For GaInS2 (P-6m2), the strain along [0001] under uniaxial stress is sought at which the band gap amounts to 0.847 eV, with a tolerance of 0.010 eV. Calculations with PBE+D3(BJ) in VASP serve to find it. The settings open to calculation are restricted to -3.6, -2.4, -1.2 and 0 %.

A first calculation is made at 0 %, giving 1.015 eV. The first run was made at the outermost setting available, and the value it gave lies above the target. Only settings on one side therefore remain, and the next run is made at -1.2 %, which gives 0.931 eV. A linear estimate from the last two runs places the target at about -2.4 %. The run is therefore made at -2.4 %, the nearest available setting, and yields 0.846 eV. Since this falls within the tolerance, the search is complete, three runs having been made.